# Crystals of two elements screened by density

Calculations with PBE in VASP 6.6.1 were made for one candidate after another, to find among 13 crystals of two elements one with a density of 3.6 g/cm³ within 0.2 g/cm³. The candidates and their known values of mean atomic mass were as follows.

```json
[
  {"candidate": "PtS2 (Pbam)", "mean atomic mass (u)": 86.40},
  {"candidate": "VI (rock salt)", "mean atomic mass (u)": 88.92},
  {"candidate": "Hf2O (Pnnm)", "mean atomic mass (u)": 124.33},
  {"candidate": "B2P (Cmmm)", "mean atomic mass (u)": 17.53},
  {"candidate": "Na4Cu (P6mm)", "mean atomic mass (u)": 31.10},
  {"candidate": "Li2Sm (P6/mmm)", "mean atomic mass (u)": 54.75},
  {"candidate": "Bi4Te (R32)", "mean atomic mass (u)": 192.70},
  {"candidate": "In2Sb3 (Pm-3m)", "mean atomic mass (u)": 118.98},
  {"candidate": "Sb4O (I4/mmm)", "mean atomic mass (u)": 100.61},
  {"candidate": "Rb2Cu (P6/mmm)", "mean atomic mass (u)": 78.16},
  {"candidate": "La2O3 (P2_1/c)", "mean atomic mass (u)": 65.16},
  {"candidate": "GaSe4 (P4/mmm)", "mean atomic mass (u)": 77.12},
  {"candidate": "Si2C (I4/mmm)", "mean atomic mass (u)": 22.73}
]
```

For crystals of two elements, earlier results showed that the density was mostly higher where the mean atomic mass was higher. The search made use of this.

First, PtS2 was calculated, giving 8.3 g/cm³.

Since the value was above the target, the search moved to a lower mean atomic mass with Si2C, at 22.73 u, which gave 2.6 g/cm³.

A straight line through the last two results put the target at a mean atomic mass of about 33.90 u. Of the remaining candidates, Na4Cu (31.10 u) came nearest and gave 1.4 g/cm³.

Na4Cu did not follow the expected trend. Its result lay further from the target, showing that more than the mean atomic mass mattered, and the search continued from there. Since the value was below the target, the search moved to a higher mean atomic mass with La2O3, at 65.16 u, which gave 4.7 g/cm³.

A linear estimate from the last two results placed the target near a mean atomic mass of 53.81 u. The closest remaining candidate was Li2Sm, at 54.75 u, which gave 3.7 g/cm³.

The result matched the target of 3.6 g/cm³ within the tolerance, so this crystal was the one sought.